# Screening of crystals that contain caesium for a target band gap

This search looked for a crystal among 16 crystals that contain caesium with a band gap of 2.649 eV, within 0.300 eV. The band gap was computed one candidate at a time, with HSE06 in VASP. The atomic positions and cell shapes came from an earlier relaxation with PBE. The table below gives the mean atomic mass of every candidate, which was known before the search.

| candidate | structure | mean atomic mass (u) |
|---|---|---|
| Cs2GaTlF6 | Fm-3m | 65 |
| CsTlF3 | Fm-3m | 79 |
| CsRbBr8 | Pc | 86 |
| CsRbSnBr6 | F-43m | 91 |
| CsKTeCl6 | F-43m | 57 |
| Cs2ScInF6 | Fm-3m | 54 |
| CsRbSnBr2Cl4 | I-4m2 | 71 |
| Cs2PtI6 | Fm-3m | 136 |
| Cs5RbCl6 | P2/m | 80 |
| CsNaTe | P4/nmm | 94 |
| Cs2ReCl6 | Fm-3m | 74 |
| CsLiTe2 | P6_3/mmc | 99 |
| CsSrCl3 | Cmcm | 65 |
| CsCuI3 | P6_3/mmc | 115 |
| Cs4BiSbCl12 | P-3m1 | 72 |
| CsTlI3 | Fm-3m | 144 |

Earlier results showed a trend for crystals that contain caesium: those with a higher mean atomic mass mostly had a smaller band gap. This guided which candidate was tried. For the first candidate, Cs2PtI6, the band gap was 1.431 eV. Since the result was below the target, I moved to a lower mean atomic mass and took CsCuI3 (115 u). This gave 0.000 eV. The result for CsCuI3 moved away from the target, against the rule of thumb, which showed that the mean atomic mass was not all that mattered. The search continued. Because the result was too low, the search turned to a lower mean atomic mass. Cs5RbCl6, with a mean atomic mass of 80 u, gave 6.304 eV. A linear estimate from the last two results placed the target at a mean atomic mass of about 100 u. The nearest candidate left was CsLiTe2 (99 u), which gave 0.779 eV. A linear estimate based on the last two results gave a mean atomic mass of about 93 u. The closest remaining candidate, CsNaTe at 94 u, gave 2.736 eV. The result was within the tolerance, so this crystal was the one looked for.